Using r2SCAN in GPAW, I searched for the strain along the line at right angles to a shortest lattice vector under uniaxial stress at which W2Se3S (single layer) has a minimum direct gap of 1.62 eV, with a tolerance of 0.01 eV. Only a fixed set of settings was available for the calculations, namely -0.8, 0, +0.8 and +1.6 %, so the answer has to be one of these.

A first run was made at 0 %, and the result is 1.70 eV. This is too high, and one run does not show which way to go, so a second run was made at +1.6 %. It gives 1.62 eV. The result is within the tolerance of the target, so the search finished after two runs.